The search covered 14 crystals of space group Pm, and the aim was a band gap of 1.438 eV, within 0.200 eV. The band gap was obtained for each candidate in turn with PBE0 in the unnamed code. Before these calculations, the structures had been relaxed with a different method, PBEsol.

For every candidate, the mean atomic mass had been known beforehand. The values are given below.

```
candidate   mean atomic mass (u)
HfTiSiGeO8                 37.92
ZrHfTi2O8                  41.12
Al5InAs3P3                 47.28
Al2AsP                     39.96
TaSbO5                     54.67
AlInAsP                    61.92
Ga2AsP                     61.34
Si3Ge3N8                   29.59
HfSiGe2O8                  39.99
In4SeS3                    79.30
In2AsP                     83.88
AlIn5As3P3                 76.56
In4Se3S                    91.03
HfTi2SiO8                  35.86
```

Previous results had indicated that, among crystals of space group Pm, a higher mean atomic mass usually meant a smaller band gap, and candidates were chosen with this in view. Starting with Ga2AsP, the calculation gave 2.631 eV. As the value was above the target, In4SeS3 was calculated next, having a higher mean atomic mass, 79.30 u. It gave 1.967 eV. The result exceeded the target, and a candidate with a higher mean atomic mass was chosen, In2AsP at 83.88 u. This gave 1.475 eV. With this, the crystal in question had been found, and the search concluded.